### Selecting among crystals of space group R3m that contain sulfur by transverse speed of sound

This section follows a search through 12 crystals of space group R3m that contain sulfur for a transverse speed of sound of 1.63 km/s, with a tolerance of 0.06 km/s, where each candidate was calculated in turn with PET-OMAD-S in UPET 0.3.1. The mean atomic mass, already known for each candidate, is listed in the following table.

```
candidate    mean atomic mass (u)
Li3NbTeS3                      42
MgZn4Hg3S8                     72
Hg2SeS                        128
ZnPbSeS                        96
Mg2Cd6Se5S3                    76
Hg5Se4S                       135
ZnIn4As4S                      86
Zn3CdSe3S                      72
CdZnS2                         60
CuSiAsS                        50
Cd5Se4S                        91
NiS                            45
```

Earlier results for crystals of space group R3m that contain sulfur show that those with a higher mean atomic mass mostly have a lower transverse speed of sound, and this guided the choice of candidates.

For MgZn4Hg3S8, the first candidate, the calculated transverse speed of sound is 2.05 km/s.

Being too high, the result leads to Cd5Se4S, a candidate with a higher mean atomic mass of 91 u. Its calculation gives 1.64 km/s.

This is the crystal that was sought, and the search ends here.